Tuning the effective hole mass of SrZrAl6O12 (C2) by biaxial strain in the (100) plane

The effective hole mass of SrZrAl6O12 (C2) is to reach 2.5 mₑ, within 0.1 mₑ, by a suitable choice of biaxial strain in the (100) plane. Calculations with PBE in GPAW find it. The available settings are limited to -3, -2, -1 and 0 %.

A first run at 0 % yields 2.7 mₑ.

Since the first run sat at the end of the range and came out too high, the search can move in one direction only. Step: -1 %, giving 2.5 mₑ.

This is within the tolerance, and the search stops here, after two runs.